SevenNet-l3i5+D3(BJ) calculations in SevenNet are used to find, among 10 crystals of two elements, one with an elastic constant C12 of 164.51 GPa. A result within 6.00 GPa counts as a match. Candidates are calculated one by one.

The volumes per atom of the candidates come from earlier calculations. They are as follows.

```
candidate	structure	volume per atom (Å³)
BAs	zinc blende	13.6
Bi2Te3	R-3m	33.6
CdTe	wurtzite	34.8
InAs	zinc blende	28.6
ZrSe2	CdI2 type	24.7
Hf3N4	Fd-3m	13.1
HfO2	P4_2/nmc	11.0
ZnSe	zinc blende	22.7
HfSe2	CdI2 type	24.5
CdS	wurtzite	25.3
```

Among crystals of two elements, those with a larger volume per atom mostly have a lower elastic constant C12. The search uses this as a guide.

First candidate: ZrSe2, with an elastic constant C12 of 29.23 GPa. The value falls short. Moving to a smaller volume per atom, the next candidate is HfO2 (11.0 Å³). It gives 229.74 GPa. The last two points, joined by a straight line, reach the target near a volume per atom of 15.5 Å³. BAs is the nearest candidate left (13.6 Å³). It gives 100.20 GPa. A linear estimate from the last two results gives a volume per atom of about 12.3 Å³. The closest remaining candidate is Hf3N4, at 13.1 Å³. The result is 167.49 GPa. This crystal is the match. The search took four runs.